Our target is a formation energy of -0.574 eV/atom, with a tolerance of 0.040 eV/atom, somewhere among 10 crystals that contain cobalt. We calculate the candidates one by one with r2SCAN in the unnamed code.

We start from the mean nearest-neighbour distance of the candidates, taken from earlier calculations and collected in the table below.

```
candidate   structure  mean nearest-neighbour distance (Å)
ZrHfCo4Si4       C2/m                                2.348
CoSi2          I4/mmm                                2.310
CoNiSn2        P4/mmm                                2.703
BaSrCo6O8        Immm                                1.983
CoPt3SiGe3         Pm                                2.406
Co2Sn3Pb         Fmm2                                2.723
CoIr2Sn3         Cmmm                                2.663
Nb3Co           Pm-3n                                2.602
CoMo        CsCl type                                2.596
Al5CoPd3         Imm2                                2.501
```

The search is guided by a trend seen in earlier results for crystals that contain cobalt. Those with a larger mean nearest-neighbour distance mostly also have a higher formation energy.

First up is CoIr2Sn3, with a result of -0.121 eV/atom. That is too high, so the next candidate has a smaller mean nearest-neighbour distance: Al5CoPd3, with 2.501 Å. It gives -0.595 eV/atom. This crystal therefore meets the target of -0.574 eV/atom, and the search is complete after two runs.